Runs with PBE in CP2K are used to pin down the pressure at which the lattice parameter a of YInN2 (R-3m) equals 3.447 Å, to within 0.001 Å. For reference, the available settings are 0, 1.5, 3 and 4.5 GPa, and no others.

At 4.5 GPa the calculation returns 3.429 Å. Because pressure usually shortens the lattice parameters, and the current value is too low, 1.5 GPa is the setting to try next. It gives 3.448 Å. That is within the tolerance of the target, so the search stops here after two runs.